The question is simple: for which share of Sn replaced by Hf does the band gap of SnO2 (Pbcn) come to 2.224 eV, within a margin of 0.200 eV? Calculations with PBEsol in the unnamed code supply the answer. The calculations can only be run at a fixed set of settings, however: 0, 25, 50, 75 and 100 %.

The first run, at 0 %, gives 1.252 eV. The search began at an extreme setting, and the result came out too low. That leaves settings on one side only. Trying 50 % next gives 2.980 eV. The linear estimate from the two latest runs is about 28 %. Running at 25 %, the nearest possible setting, gives 2.243 eV. With 2.243 eV at 25 %, the target is met, after three runs in all.

The full sequence of calculations, as described above, is set out in the table below.

| share replaced (%) | band gap (eV) |
|---|---|
| 0 | 1.252 |
| 50 | 2.980 |
| 25 | 2.243 |